Tuning the uniaxial stress of Zn3Pt3Sn2 (Pmm2) by strain along [100] under uniaxial stress

Target: a uniaxial stress of -0.6 GPa for Zn3Pt3Sn2 (Pmm2), within 0.1 GPa. I vary the strain along [100] under uniaxial stress and calculate with MACE-MPA-0, using MACE. Runs are possible at -2, -1, +1 and +2 % only.

I start at +1 %. It gives 0.3 GPa.

The value so far is too high. Since more stretching needs more tensile stress, I moved to -1 %, which gave -0.3 GPa.

The last two points, joined by a straight line, put the target near -2.0 %. Closest available: -2 %. It gives -0.6 GPa.

-2 % meets the target with -0.6 GPa. I needed three runs.